# Which share of Li replaced by Na brings LiH (rock salt) to the target shear modulus?

Here we search for the share of Li replaced by Na at which the shear modulus of LiH (rock salt) equals 23 GPa to within 1 GPa, using PBEsol in the unnamed code. Calculations are only available at the following settings: 0, 25, 50, 75 and 100 %.

We start at 0 %, which gives 45 GPa. A first run at the outermost setting gave a value that was too high. The only way to go from there is toward the other end, so we tried 50 % next and got 27 GPa. The last step helped but did not go far enough, so we move on to 100 %. The result there is 20 GPa. Following a straight line through the last two runs, the target falls at about 79 %. So the next run is at 75 %, the nearest available setting, giving 23 GPa. This is close enough to the target of 23 GPa, and the search ends after four runs.